Among 14 crystals that contain zirconium, a crystal with a formation energy of -0.79 eV/atom within 0.10 eV/atom is sought. The formation energy is obtained for one candidate after another from PBE calculations in SIESTA 5.4.2.

Each candidate is listed below together with its known mean atomic mass.

| candidate | structure | mean atomic mass (u) |
|---|---|---|
| BaZr2GeO6 | Pmm2 | 48.8 |
| Sc2ZrGeO7 | Cmc2_1 | 33.3 |
| CsRbZrCl6 | F-43m | 58.0 |
| Zr3Cd | Cu3Au type | 96.5 |
| ZrHf2Nb2N5 | Imm2 | 70.4 |
| ZrHfH4 | C2/m | 45.6 |
| Zr3CrN4 | R-3m | 47.7 |
| ZrTa2C3 | C2/c | 81.5 |
| SrZrGa2Pb2 | Amm2 | 122.1 |
| Sr2ZrHfO6 | Amm2 | 54.1 |
| Zr3HfSe8 | C2/c | 90.3 |
| ZrWSi4 | Amm2 | 64.6 |
| Zr2SnC | P6_3/mmc | 78.3 |
| CsZr2InO6 | P4/mmm | 52.6 |

For crystals that contain zirconium, earlier results indicate that the formation energy is mostly higher where the mean atomic mass is higher. This trend is used to select the next candidate.

Starting with BaZr2GeO6, the calculation yields a formation energy of -2.97 eV/atom.

The result lies below the target, so Zr3Cd is taken next because of its higher mean atomic mass of 96.5 u. It gives -0.09 eV/atom.

A linear estimate from the last two results places the target near a mean atomic mass of 84.9 u. The closest remaining candidate is ZrTa2C3, at 81.5 u. Its result is -0.81 eV/atom.

This crystal matches the target of -0.79 eV/atom within the tolerance. The search ends after three runs.